### Tuning the density of Ag (R-3m) through the strain along [1-100] under uniaxial stress

Which strain along [1-100] under uniaxial stress brings the density of Ag (R-3m) to 10.376 g/cm³, give or take 0.008 g/cm³? Runs with r2SCAN in VASP settle it. The available runs cover -3, -1.5, 0, +1.5 and +3 % and nothing in between.

The search opens at +3 %, where the result is 10.250 g/cm³. So far the result is too low, and stretching a crystal usually lowers its density. That points the search toward +1.5 %, where the value becomes 10.294 g/cm³. Drawing a straight line through the last two points puts the target near -1.3 %. The closest setting we can use is -1.5 %, and it yields 10.378 g/cm³. With the target reached within the tolerance, no further runs are needed. In total the search took three runs.

Here are all the runs from this search, in the order they were carried out.

<table>
<tr><th>strain (%)</th><th>density (g/cm³)</th></tr>
<tr><td>3</td><td>10.250</td></tr>
<tr><td>1.5</td><td>10.294</td></tr>
<tr><td>-1.5</td><td>10.378</td></tr>
</table>